Question: at which share of N replaced by C does the mean nearest-neighbour distance of Zr7HfN8 (C2/m) reach 2.294 Å, within 0.003 Å? Calculations with PET-OMat-S in UPET 0.3.1 are used to answer it. The settings at which a run can be performed are 0, 37.5, 62.5, 75 and 100 %, and no intermediate values are available.

The search starts at 75 %, which gives 2.320 Å. This is above the target. One run does not show which direction lowers the value, so a second run is made at 100 %. It gives 2.345 Å. Fitting a straight line to the last two results puts the target near 49 %. The run is made at 37.5 %, the nearest available setting, and gives 2.294 Å. The result matches 2.294 Å within the tolerance. The search ends here.